**Pressure as a means to set the lattice parameter a of Zn3Sn3As4 (P-42m)**

The question is at which pressure the lattice parameter a of Zn3Sn3As4 (P-42m) reaches 6.413 Å, within 0.004 Å. Calculations with PBE in VASP 6.6.1 answer it. The available runs are limited to 0, 0.5, 1 and 2 GPa.

The search starts at 0 GPa. This gives 6.454 Å. The next run uses 0.5 GPa and gives 6.431 Å. This choice follows from the last result, which was too high, and from the fact that pressure usually shortens the lattice parameters. By a linear estimate from the last two runs, the target lies at about 0.89 GPa. The next run is at 1 GPa, the closest setting. It gives 6.410 Å. With this, the target is reached. Three runs were needed in total.